Crystals with the bcc structure: a search by elastic constant C44

Which of these 12 crystals with the bcc structure has an elastic constant C44 of 58 GPa, within 5 GPa? We calculate the elastic constant C44 for one candidate at a time, using MACE-MPA-0 in MACE. The table below lists the mean nearest-neighbour distance for each candidate, taken from earlier calculations.

```
candidate  mean nearest-neighbour distance (Å)
Mg                                      3.0879
Sr                                      4.1277
W                                       2.7494
Ti                                      2.8051
Ru                                      2.6582
Na                                      3.6233
Ag                                      2.8732
Rb                                      4.8609
Mo                                      2.7290
Fe                                      2.4912
Au                                      2.8706
Sc                                      3.1712
```

Here is a helpful pattern from earlier results: among crystals with the bcc structure, the elastic constant C44 mostly falls as the mean nearest-neighbour distance rises. So we let the mean nearest-neighbour distance guide our choice.

We start with Mo. Its elastic constant C44 comes out as 86 GPa.

That is too high, so next we try a crystal with a larger mean nearest-neighbour distance: Mg, whose mean nearest-neighbour distance is 3.0879 Å. It gives 34 GPa.

If we draw a straight line through the last two results, the target falls at a mean nearest-neighbour distance of about 2.9223 Å. The closest remaining candidate is Ag (2.8732 Å), which gives 57 GPa.

That is the crystal we wanted. The search ends here.